For La2GeI2 (C2/m), the aim is a mean nearest-neighbour distance of 3.08 Å, within 0.01 Å, and the share of La replaced by Y needed for it is sought through calculations with PBE+D3(BJ) in the unnamed code. Runs could be performed at 0, 25, 50, 75 and 100 % and at no other settings.

The first run, at 0 %, gives 3.15 Å.

With the first run placed at the extreme end of the range and its result too high, the search could only move in one direction. 25 % was therefore tried next, giving 3.08 Å.

The result falls within the tolerance, which concluded the search.